# A target volume per atom among crystals of three elements

Using PBE in VASP, we go through 16 crystals of three elements one at a time, looking for a volume per atom of 34.80 Å³ within 1.00 Å³. The table below gives the mean atomic mass of each candidate, which is known beforehand.

| candidate | structure | mean atomic mass (u) |
|---|---|---|
| Zr2SeS2 | P-3m1 | 65.1 |
| NaTlTe2 | P-4m2 | 120.6 |
| Pb4Te3Se | P4/mmm | 161.3 |
| ScNi3Ir | Pm-3m | 82.7 |
| GaInTe3 | P6mm | 113.5 |
| Al2GaP3 | P3m1 | 36.1 |
| Si9N8O6 | P1 | 20.0 |
| ScSn3Se | P-6m2 | 96.0 |
| TaSiO4 | P-43m | 45.5 |
| ZnBe4Se | P4mm | 30.1 |
| In2SbN3 | I4mm | 65.6 |
| GeSn2Se3 | I4/mmm | 91.2 |
| In4Sb3As | P3m1 | 112.4 |
| ScInS3 | R32 | 51.2 |
| SnPb5Se6 | P-3m1 | 135.7 |
| Sr4NbO | F-43m | 76.6 |

The choice is guided by earlier results for crystals of three elements, in which those with a higher mean atomic mass mostly have a larger volume per atom. Our first calculation, for ScInS3, gives 25.13 Å³. That is too low, so next we take a crystal with a higher mean atomic mass: GeSn2Se3, whose mean atomic mass is 91.2 u. It gives 30.07 Å³. A straight line through the last two results puts the target at a mean atomic mass of about 129.5 u. Of those left, SnPb5Se6 comes nearest (135.7 u), and it gives 29.71 Å³. This goes against the rule of thumb: SnPb5Se6 takes us further from the target. The mean atomic mass is only part of the story, so we keep looking. Since the result is below the target, we pick Pb4Te3Se, with a higher mean atomic mass of 161.3 u. Result: 34.18 Å³. That is within the tolerance, so the search is over.